**Searching crystals that contain selenium for a target band gap**

For 12 crystals that contain selenium, the question is which one has a band gap of 1.62 eV, give or take 0.07 eV. The band gap of each candidate is calculated in turn with PBEsol+D3(BJ) in PySCF. These calculations start from structures that had already been relaxed with PBEsol.

The mean atomic mass is already known for every candidate and is listed below.

\begin{tabular}{lrr}
\hline
candidate & structure & mean atomic mass (u) \\
\hline
In2Se3 & P6\_1 & 93 \\
Sr3SeO2 & P-3m1 & 62 \\
ZnSe & zinc blende & 72 \\
La2CuAgSe4 & Pma2 & 96 \\
CdSe & zinc blende & 96 \\
ZnSe & wurtzite & 72 \\
La4Cu2AgAuSe8 & P2 & 101 \\
K4SeS & P4/mmm & 45 \\
K2Se & antifluorite & 52 \\
Zn2Cd2SeS3 & P3m1 & 66 \\
La2CuAuSe4 & Pma2 & 107 \\
AlGaIn2Se6 & P-6m2 & 80 \\
\hline
\end{tabular}

Guided by earlier results for crystals that contain selenium, the search assumes that a higher mean atomic mass mostly means a smaller band gap. A first calculation for La4Cu2AgAuSe8 yields a band gap of 0.86 eV. Too low. The search turns to ZnSe (zinc blende), whose mean atomic mass of 72 u is lower, and finds 1.13 eV. The result falls short of the target. Moving to a lower mean atomic mass, the next candidate is Sr3SeO2 (62 u), which gives 1.62 eV. With this result, the search has found its crystal.